Adjusting the pressure to obtain a chosen lattice parameter c for CdS (wurtzite)

The question addressed by these r2SCAN calculations in GPAW is at which pressure the lattice parameter c of CdS (wurtzite) equals 6.69 Å, within a tolerance of 0.01 Å. Runs can be performed at 0, 1, 2, 3 and 4 GPa, and at no settings in between.

Starting from 0 GPa, the first result is 6.76 Å.

At this point the result is too high. It is known that pressure usually shortens the lattice parameters. This points the search toward 1 GPa, where the value is 6.72 Å.

A linear estimate from the last two results places the target near 1.7 GPa, so the next run is at 2 GPa, the closest available setting. It yields 6.69 Å.

Since this falls within the tolerance, the search is finished.